This entry searches 9 crystals that contain iron for one with a maximum zone-centre phonon frequency without LO shift of 268 cm⁻¹, allowing 4 cm⁻¹. I calculate candidates in turn with PBEsol, using GPAW. Earlier calculations provide the mean nearest-neighbour distance for all candidates, listed here.

| candidate | mean nearest-neighbour distance (Å) |
|---|---|
| FeNi3 (Cu3Au type) | 2.4712 |
| RbZrFeAs2 (I-4m2) | 2.7861 |
| TiVMnFe (P4mm) | 2.4773 |
| Fe3Si (Fm-3m) | 2.4061 |
| Ga2FePt (P4/mmm) | 2.5355 |
| HfInFeCo (F-43m) | 2.6621 |
| FeTe2 (Pa-3) | 2.5458 |
| FeTe2 (Pnnm) | 2.5136 |
| FePd (P4/mmm) | 2.6501 |

Among crystals that contain iron, the mean nearest-neighbour distance and the maximum zone-centre phonon frequency without LO shift have mostly moved in opposite directions in earlier results: where the mean nearest-neighbour distance is larger, the maximum zone-centre phonon frequency without LO shift is usually lower. The search uses this as a guide.

I start with FePd, which gives 253 cm⁻¹.

Since the value is too low, a smaller mean nearest-neighbour distance is needed. FeTe2 (Pa-3) has 2.5458 Å and gives 266 cm⁻¹.

That matches the target of 268 cm⁻¹, and the search stops after two runs.